## A screen of films with (001) faces by ionisation energy

Using PBEsol in VASP, we calculate the ionisation energy of 11 films with (001) faces one by one until one reaches 5.941 eV, within 0.060 eV. Earlier calculations give the mean nearest-neighbour distance for every candidate, as listed below.

| candidate | crystal structure | film | mean nearest-neighbour distance (Å) |
|---|---|---|---|
| PdSbSe(001) | P2_13 | 6.3 Å | 2.56 |
| PdPtSe4(001) | P2_1/c | 11.8 Å | 2.39 |
| PbTe(001) | rock salt | 16.1 Å | 3.11 |
| HfPbO3(001) | Pnma | 8.7 Å | 2.10 |
| NaClO4(001) | Cmcm | 14.2 Å | 1.61 |
| TeO2(001) | P4_12_12 | 5.6 Å | 1.91 |
| Te3Se2O10(001) | – | 9 Å, Se at the surface | 1.80 |
| ZrO2(001) | I4_1/amd | 5.3 Å | 2.07 |
| BaTeO3(001) | P2_1/m | 6.8 Å | 2.05 |
| PbGeO3(001) | C2/m | 6.7 Å | 1.95 |
| Cs2Te(001) | Pnma | 11.4 Å | 3.66 |

For films with (001) faces, previous results suggest a simple guide: where the mean nearest-neighbour distance is larger, the ionisation energy is mostly lower. The candidates are picked with this in mind.

For PdPtSe4(001), the first candidate, the calculated ionisation energy is 4.660 eV. The value is too low. A smaller mean nearest-neighbour distance should help, so Te3Se2O10(001) (1.80 Å) is next. Its result is 6.128 eV. A linear estimate from the last two results places the target near a mean nearest-neighbour distance of 1.88 Å. The closest remaining candidate is TeO2(001), at 1.91 Å. It gives 5.918 eV. With this result the search is complete, and this is the crystal that was looked for.